The aim was to identify the pressure at which K3AuO (Pm-3m) has a volume per atom of 25.1 Å³, within 0.2 Å³. To this end, MACE-MPA-0 calculations were carried out with MACE 0.3.16. No runs are possible at settings other than 0, 1.5, 3 and 4.5 GPa.

The search was started at 3 GPa, where 26.2 Å³ was found. The value obtained so far was too high. Since pressure lowers the volume per atom, the search moved to 4.5 GPa, which gave 25.1 Å³. With this value, the target is reproduced within the tolerance, and the search was terminated.